Which of 15 crystals of four elements has a formation energy of -1.235 eV/atom, within 0.050 eV/atom? To find out, I calculated the formation energy for one candidate at a time. I used PET-OMat-S+D3(BJ) in UPET 0.3.1.

For all candidates, the mean atomic mass is already available. The following table lists it.

| candidate | structure | mean atomic mass (u) |
|---|---|---|
| Sc4Al2InN7 | R3m | 31.90 |
| AlGa2InTe4 | P3m1 | 98.96 |
| Ga2In2TeSe3 | P3m1 | 91.70 |
| Ga2In4As3P3 | Cm | 76.37 |
| Mn3HgSeS3 | Pm | 67.57 |
| YScB2S6 | R-3 | 34.78 |
| In6TeSe3S2 | Cm | 93.13 |
| CsKGe2Cl6 | P4/mmm | 53.00 |
| Mg3CdSeS3 | Amm2 | 45.06 |
| Ga2Sb2Te3S3 | Cm | 86.19 |
| Al2InSbAs2 | I-4m2 | 73.40 |
| Sc4Al2GaN7 | R3m | 28.68 |
| ScZn2CuS4 | I-42m | 45.94 |
| HgPb3SeS3 | Pm | 124.67 |
| TiSnSeS3 | P3m1 | 56.95 |

Among crystals of four elements, a higher mean atomic mass mostly goes with a higher formation energy. This is known from earlier results. It helps us choose the next candidate.

The search begins with Sc4Al2InN7. Its formation energy is -1.526 eV/atom. Since the value is too low, the search moves to a higher mean atomic mass. The next candidate is ScZn2CuS4, with 45.94 u. It gives -1.024 eV/atom. A straight line through the last two results puts the target at a mean atomic mass of about 40.04 u. Of the remaining candidates, Mg3CdSeS3 comes nearest, with 45.06 u. It gives -1.233 eV/atom. The target of -1.235 eV/atom is met within the tolerance. The search over crystals took three runs.